The strain along [110] under uniaxial stress at which the uniaxial stress of HfNi5 (F-43m) reaches 2.5 GPa, within 0.6 GPa, is sought by calculations with SevenNet-0 in SevenNet 0.13.0. Runs are restricted to -3, -1.5, +1.5 and +3 %.

The search is started at -1.5 %, where -2.9 GPa is obtained. The value obtained so far is too low. Since more stretching needs more tensile stress, +3 % was run next, and 5.2 GPa was obtained. The last two runs, joined by a straight line, point to about +1.5 %. The nearest setting that can be used is +1.5 %, where 2.7 GPa is found. The result is close enough to 2.5 GPa, so the search is ended. In total, three runs were made.